### A search among crystals that contain calcium for a given effective electron mass

A search was undertaken among 12 crystals that contain calcium for an effective electron mass of 0.205 mₑ, within 0.010 mₑ. Candidates are treated individually, with WC in SIESTA 5.4.2.

The table below records the band gap of the candidates, taken from earlier calculations.

```
candidate	structure	band gap (eV)
CsCaF3	cubic perovskite	7.2
SrCaZr2O6	Cmmm	3.2
CaSiO3	cubic perovskite	3.7
CaZnS2	Pmmn	2.3
RbKCa2F6	Fm-3m	6.5
CaMgAsI	Pmm2	1.1
Ca6Sb2AsN	Fm-3m	0.6
Ba2CaB2O6	R-3m	4.4
CaTiO3	cubic perovskite	1.8
Ca2Cl3F	Pmn2_1	4.7
Ca3SiS	P3m1	0.8
CaZnO2	Pmmn	2.6
```

Earlier results for crystals that contain calcium show that those with a larger band gap mostly have a larger effective electron mass, and this guides the choice of candidates. The first candidate is Ca3SiS, whose effective electron mass comes out as 0.413 mₑ. Since the value exceeds the target, the next candidate was chosen with a smaller band gap. This is Ca6Sb2AsN, at 0.6 eV, and the result was 0.214 mₑ. As this agrees with the target of 0.205 mₑ, the crystal in question is the one sought, found after two runs.